**Finding the biaxial strain in the (100) plane that gives RuAs2 (Pnnm) a chosen isotopically pure lattice thermal conductivity at 300 K**

Using PET-OMat-S in UPET, we look for the biaxial strain in the (100) plane at which RuAs2 (Pnnm) has an isotopically pure lattice thermal conductivity at 300 K of 31.9 W/(m K), give or take 0.3 W/(m K). The available settings are -2.25, -1.5, -0.75 and 0 %. Calculations at any other setting cannot be requested.

We start at 0 % and obtain 28.9 W/(m K). The first run used the setting at one end of the available range, and its result was too low. That leaves only the settings on one side, so the workflow moves on to -0.75 %, which gives 30.5 W/(m K). Fitting a straight line to the last two runs places the target at about -1.41 %. We take -1.5 %, the nearest available setting, which yields 32.0 W/(m K). This meets the target within the tolerance, and the search is complete after three runs.